Screening crystals that contain sulfur by their minimum direct gap

We want a crystal with a minimum direct gap of 3.101 eV, give or take 0.090 eV, from a set of 11 crystals that contain sulfur. Each candidate gets its own PBE0 calculation in PySCF. Before the calculations, each structure was relaxed with PBEsol. The mean atomic mass of every candidate is already known and listed below.

```
candidate	mean atomic mass (u)
CdZnS2 (P-4m2)	60.48
CdSnS2 (R-3m)	73.81
CdS (zinc blende)	72.23
AlAgS2 (P3m1)	49.74
CaS (rock salt)	36.07
SnS (Pnma)	75.38
CdHgSnS4 (I-4)	79.99
ZnS (wurtzite)	48.72
Cd3SeS2 (P3m1)	80.05
CdHgS2 (Pmn2_1)	94.28
Cd2Sn2SeS3 (Cm)	79.67
```

The choice is guided by earlier results for crystals that contain sulfur. There, crystals with a higher mean atomic mass mostly had a smaller minimum direct gap.

For AlAgS2, the first candidate, the calculation gives 3.667 eV.

That is above the target. A crystal with a higher mean atomic mass should help, so CdZnS2 (60.48 u) is next, giving 3.098 eV.

That fits the target of 3.101 eV. The crystal is found after two runs.